Using r2SCAN in VASP, we will search for the pressure at which the volume per atom of La2PdO4 (I4/mmm) comes to 14.404 Å³, allowing a deviation of 0.040 Å³. For this question, the allowed settings are 0, 2, 4, 6 and 8 GPa. A run at any other setting is not possible.

As a first run, we take 0 GPa. This gives 14.833 Å³. So far the value is too high. Since pressure lowers the volume per atom, the next setting should lie on the side this points to, so we try 2 GPa. It gives 14.620 Å³. From the last two runs, a linear estimate puts the target at roughly 4.0 GPa. We take 4 GPa, the nearest available setting, and obtain 14.421 Å³. That is within the tolerance of the target, so the search is finished.